For SnSiO4 (Cmmm), the biaxial strain in the (001) plane is sought at which the minimum direct gap equals 3.733 eV to within 0.020 eV. The calculations use mBJ in VASP 6.6.1. The structures used were those relaxed previously with PBEsol, a separate method. Runs may be made at -0.75, 0, +0.75 and +1.5 %. No other settings are possible.

The initial run at +1.5 % gives a value of 3.363 eV. Since the first run was made at an extreme setting and returned a value that was too low, the search can continue in one direction only. The next run used +0.75 % and gave 3.478 eV.

The last two runs, joined by a straight line, point to about -0.91 %. At -0.75 %, the nearest setting available, the result is 3.731 eV. The result lies within the tolerance of the target value, so the search is complete after three runs.